For ZnCdCuTe3 (Imm2), we look for the strain along [010] under uniaxial stress that brings the volume per atom to 29.376 Å³, within 0.009 Å³. Each setting is calculated with PET-MAD-S 1.6, using UPET 0.3.1. The available settings are -0.5, 0, +0.5 and +1 %. Runs at other values are not possible.

Starting at 0 %, the value comes out as 29.304 Å³. Current value: too low. Because stretching a crystal usually gives it more volume, the search moves toward +1 %. Result: 29.393 Å³. Between 0 % and +1 % the value passes the target, so the next setting is +0.5 %. The result is 29.348 Å³. The best that the available settings offer is +1 %, with 29.393 Å³, and that is still outside the tolerance. The target 29.376 Å³ lies between the results for the neighbouring settings +0.5 % and +1 %. A straight line through those two results crosses the target at about +0.81 %.